### Searching crystals of space group C2/m for a target band gap

Which of 9 crystals of space group C2/m has a band gap of 2.9 eV, within 0.2 eV? Each candidate is calculated in turn. The calculations use r2SCAN in GPAW 26.7.0. The mean atomic mass needs no calculation here. The known values are listed below.

```
candidate	mean atomic mass (u)
Cu4Ag	72
TaAlO4	45
ZnGe2O3	43
TiSiO4	23
WMoO6	47
VMoSi4	43
Ca6Si2SO	34
MgH4Cl2O2	15
TaPb2BiO6	90
```

Earlier results cover crystals of space group C2/m. In them, a smaller band gap usually accompanies a higher mean atomic mass. That trend guides which candidate comes next.

The opening candidate is Ca6Si2SO, with a result of 0.9 eV. Too low. The next pick is MgH4Cl2O2, whose mean atomic mass is lower, at 15 u. The result is 6.1 eV. A straight line through the last two results puts the target at a mean atomic mass of about 27 u. Of the remaining candidates, TiSiO4 comes nearest, at 23 u. It gives 3.0 eV. The match is found. The search ends here, after three runs.